# Finding a crystal with a wanted density among crystals that contain cobalt

We want to find, among 13 crystals that contain cobalt, one with a density of 7.024 g/cm³ give or take 0.200 g/cm³. Each candidate is calculated in turn using VASP 6.6.1 with PBE.

Each candidate's mean atomic mass is available from the outset and is listed below.

| candidate | mean atomic mass (u) |
|---|---|
| Co3InN (Pm-3m) | 61.1 |
| AlInFe2Co4 (R-3m) | 61.2 |
| Mn3CoTe4 (P-3m1) | 91.8 |
| Co3NiSi8 (C2/m) | 38.3 |
| Co2Ni2RuSi10 (R-3m) | 41.1 |
| Y2CoO4 (I4/mmm) | 43.0 |
| LaCoNiGe2 (P4/nmm) | 80.4 |
| Co2AuPdGe4 (Pm) | 89.0 |
| Co3Ni3Ru2 (P4mm) | 69.4 |
| Fe2CoPd (P4/mmm) | 69.3 |
| CoNi2Cu3P3 (Amm2) | 51.1 |
| MnCoSn4 (I422) | 98.1 |
| CoCu2SiO4 (I-42m) | 34.8 |

In earlier results for crystals that contain cobalt, the density was mostly higher where the mean atomic mass was higher. We use that to pick the next candidate.

We start with MnCoSn4, which gives 8.372 g/cm³.

We need to come down, so we try Co2AuPdGe4, whose mean atomic mass of 89.0 u is lower. The calculation gives 9.577 g/cm³.

The rule of thumb did not hold for Co2AuPdGe4, whose result moved away from the target. So mean atomic mass alone does not decide it. We need to come down, so we try Co3InN, whose mean atomic mass of 61.1 u is lower. The calculation gives 8.907 g/cm³.

That is too high, so we move to a crystal with a lower mean atomic mass: Co3NiSi8, at 38.3 u. It gives 4.939 g/cm³.

Going by a straight line through the last two points, the target should sit at a mean atomic mass of about 50.3 u. The best match still available is CoNi2Cu3P3, with 51.1 u. Its result is 7.131 g/cm³.

The result lies within the tolerance, which makes this crystal the answer.